Calculations at the GFN1-xTB level in tblite 0.8.0 were used to locate the biaxial strain in the (110) plane at which GaAlAs2 (P-4m2) attains a mean nearest-neighbour distance of 2.4370 Å, to within 0.0020 Å. Runs can be carried out only at -1.2, 0, +1.2 and +2.4 %, with no intermediate settings.

We began at +2.4 %, which yields 2.4571 Å. So far the value is too high. It is known that stretching a crystal usually moves its atoms apart, and the search therefore continues with 0 %, for which we obtain 2.4402 Å.

The last step went in the right direction but not far enough, so we continued further to -1.2 %, which gives 2.4316 Å. The search ends without a setting inside the tolerance. The neighbouring settings -1.2 % and 0 % give results on either side of 2.4370 Å, and of these, 0 % is the closer, with 2.4402 Å. Linear interpolation between the two gives about -0.4 % for the target.